Pressure required for a specified mean nearest-neighbour distance in K2Te (antifluorite)

For K2Te (antifluorite), the pressure is varied until the mean nearest-neighbour distance equals 3.45 Å within 0.01 Å. Each run is a PBE calculation in CP2K. Calculations can be carried out for 0, 1, 2 and 4 GPa only, and at no other setting.

The first run, at 0 GPa, gives 3.57 Å. Pressure usually brings the atoms closer together. With the value too high, this points to 1 GPa as the next setting. Result: 3.49 Å.

The step was too small. Going further, to 2 GPa, gives 3.43 Å. The results for the adjacent settings 1 GPa and 2 GPa enclose 3.45 Å, yet each lies outside the tolerance. The closest result belongs to 2 GPa and amounts to 3.43 Å. Joining the two results by a straight line gives an estimate of about 1.7 GPa for the target.